### Lattice parameter c of ScAlN2 (P4/mmm) as a function of pressure

We determine, with PBEsol in GPAW 26.7.0, the pressure at which ScAlN2 (P4/mmm) attains a lattice parameter c of 4.3038 Å to within 0.0040 Å. The accessible settings are restricted to 0, 3, 6 and 9 GPa.

A first calculation at 0 GPa yields 4.3126 Å.
With the value too high, the next step follows from physics: pressure usually shortens the lattice parameters. Hence 6 GPa, giving 4.2758 Å.
Between 0 GPa and 6 GPa lies the target, and at 3 GPa, between them, the value is 4.2939 Å.
Between the adjacent settings 0 GPa and 3 GPa, the result crosses the target of 4.3038 Å without either falling within tolerance. 0 GPa is closest, with 4.3126 Å. Linear interpolation gives about 1.4 GPa.